**Screening crystals of space group P4/mmm by Debye temperature**

Which of 15 crystals of space group P4/mmm had a Debye temperature of 324 K, within 10 K? We calculated one candidate after another with r2SCAN in the unnamed plane-wave code.

The mean nearest-neighbour distance of each candidate was known from earlier calculations:

```
candidate   mean nearest-neighbour distance (Å)
HfVB2                                    2.2730
BaHfZn2                                  2.9913
Sn3PbSe2S2                               2.9773
YCd4PO4                                  2.3207
TiAlAg2                                  2.7803
GaPd5P                                   2.5102
HfTiN2                                   2.1974
NiW                                      2.6391
Ba3ZrSn2O9                               2.2396
HfNbGe2                                  2.6607
Sr2GaSbO6                                2.0909
YInN2                                    2.3947
In4CoPd                                  2.6865
Sc2AlRu                                  2.8422
NiAgRu2                                  2.5859
```

In earlier results for crystals of space group P4/mmm, the Debye temperature was mostly lower when the mean nearest-neighbour distance was larger. The candidates were chosen with this in mind.

For the first candidate, Ba3ZrSn2O9, the Debye temperature came out as 524 K. To bring the value down, we picked HfNbGe2, with a larger mean nearest-neighbour distance of 2.6607 Å, and obtained 323 K. This was the crystal the search had been looking for, found after two runs.